The task: find the biaxial strain in the (001) plane that gives BiSbTe2Se (Cm) an in-plane stress of -1.18 GPa, within 0.10 GPa. We calculate with PBE+D3(BJ) in VASP. Our data set gives results at -2, -1, +1 and +2 % only.

We begin with +2 %. This gives 1.02 GPa. Physics points the way here: more stretching needs more tensile stress. With the value too high, we pick -1 %. The result is -0.59 GPa. The linear estimate from the last two runs is about -2.1 %. The nearest setting we can use is -2 %. The result is -1.23 GPa. We are within the tolerance now, and the search stops after three runs.